The search covers 13 crystals that contain tellurium. The goal is a volume per atom of 37.74 Å³, within 0.40 Å³. Each candidate is calculated in turn with PBE+D2 in Quantum ESPRESSO.

The candidates and their known mean atomic mass are as follows:

| candidate | structure | mean atomic mass (u) |
|---|---|---|
| Co2Te3 | R-3 | 100 |
| GeSnTe2 | R-3m | 112 |
| Cr2Te3 | R-3 | 97 |
| ZrTe2 | CdI2 type | 115 |
| FeTe | NiAs type | 92 |
| Li2Te | antifluorite | 47 |
| SbTe | P6_3/mmc | 125 |
| Mg2TeSe | P4/mmm | 64 |
| MoTeSe | P-3m1 | 101 |
| MoTeS | R3m | 85 |
| CoTe2 | CdI2 type | 105 |
| MoTe2 | P6_3/mmc | 117 |
| Sc2Ge2Te5 | P-3m1 | 97 |

The candidates are crystals that contain tellurium. In earlier results for such crystals, a higher mean atomic mass mostly went with a larger volume per atom. This rule guides the search.

The search starts with MoTeS, whose volume per atom is 21.16 Å³. This is below the target. A candidate with a higher mean atomic mass is needed, and SbTe (125 u) is chosen. It gives 37.54 Å³. Its value meets the target of 37.74 Å³. This is the crystal that was looked for.